Tuning the refractive index at 589 nm of CS2 (Cmce) by varying the pressure

The aim was a refractive index at 589 nm of 2.12 for CS2 (Cmce), within 0.02, by varying the pressure. Calculations used HSE06+D3 in VASP. Only 0, 0.5, 1 and 2 GPa are available as settings for the runs.

Starting at 0 GPa, we obtain 2.01. The result of the first run was too low. That run used a setting at the end of the range, so only one side was left to search. With 0.5 GPa, the value was 2.12. This meets the target within the tolerance. The search required two runs.